Using GPAW with r2SCAN, we locate the strain along [001] under uniaxial stress at which Ga4SbAs3 (Cm) reaches a density of 5.39 g/cm³ to within 0.01 g/cm³. The available settings are limited to -1.5, 0, +1.5 and +3 %.

At 0 %, the first calculation yields 5.34 g/cm³.

The current value is too low. Since stretching a crystal usually lowers its density, the next run uses −1.5 % and gives 5.39 g/cm³. This meets the target: at −1.5 %, the value is 5.39 g/cm³, after two runs in total.